We want the strain along the line at right angles to a shortest lattice vector under uniaxial stress at which the film height of BiSb3Te5Se (single layer) reaches 7.446 Å, within 0.004 Å, and we find it with r2SCAN calculations in VASP 6.6.1. We can only run calculations at 0, +1, +2 and +4 %, so those are the settings we have to work with.

The first run, at 0 %, gives 7.529 Å.

Starting at an end of the range, we get a value that is too high. That leaves one direction to search in. +1 % comes next and gives 7.502 Å.

A straight line through the last two runs hits the target at about +3.1 %. The nearest setting we can use is +4 %, and it gives 7.444 Å.

Close enough: the result sits within the tolerance, so the search ends here.